Finding a wanted formation energy among crystals that contain niobium

Which of 11 crystals that contain niobium has a formation energy of −2.67 eV/atom, within 0.10 eV/atom? You calculate the formation energy for one candidate at a time with PBE in CP2K 2026.2.

The table gives the mean atomic mass, already known, for every candidate.

```json
[
  {"candidate": "TiNbCo2", "structure": "Pmm2", "mean atomic mass (u)": 64.7},
  {"candidate": "Nb3Ge4Sn", "structure": "Pmm2", "mean atomic mass (u)": 86.0},
  {"candidate": "LaScTaNbO8", "structure": "I-4", "mean atomic mass (u)": 48.8},
  {"candidate": "CaTaNb2O6", "structure": "Amm2", "mean atomic mass (u)": 50.3},
  {"candidate": "Zr3Nb2C5", "structure": "I4/mmm", "mean atomic mass (u)": 52.0},
  {"candidate": "Nb5C6", "structure": "P6_3/mcm", "mean atomic mass (u)": 48.8},
  {"candidate": "NbAu3Se4", "structure": "P-43m", "mean atomic mass (u)": 125.0},
  {"candidate": "Ti2Nb5", "structure": "C2/m", "mean atomic mass (u)": 80.0},
  {"candidate": "TaNbO5", "structure": "Pmc2_1", "mean atomic mass (u)": 50.6},
  {"candidate": "K6TaNbSe16", "structure": "C2", "mean atomic mass (u)": 73.8},
  {"candidate": "Nb4CN3", "structure": "Pmm2", "mean atomic mass (u)": 53.2}
]
```

Past results for crystals that contain niobium guide the search. In these crystals a higher mean atomic mass mostly means a higher formation energy.

You start with TiNbCo2, which gives −0.19 eV/atom. The result lies above the target. You move to a lower mean atomic mass and pick LaScTaNbO8 (48.8 u), which yields −3.10 eV/atom. Joining the last two results by a straight line, you expect the target at a mean atomic mass of about 51.1 u. You pick TaNbO5, at 50.6 u, and get −2.72 eV/atom. That matches the target of −2.67 eV/atom, and the search ends after three runs.